**Setting the volume per atom of InSn5 (F222) by varying the biaxial strain in the (001) plane**

We search for the biaxial strain in the (001) plane that sets the volume per atom of InSn5 (F222) to 28.952 Å³ within 0.060 Å³. Each run uses PBE in VASP 6.6.1. Calculations are available only at -2, -1, 0, +1 and +2 %.

We begin with +1 %, which gives 28.664 Å³. The result to date is too low. The next step follows from the fact that stretching a crystal usually gives it more volume. Setting +2 % gives 28.994 Å³. This is within the tolerance, so no further run is needed. Between the runs, interpolation gives about +1.87 % for exactly 28.952 Å³.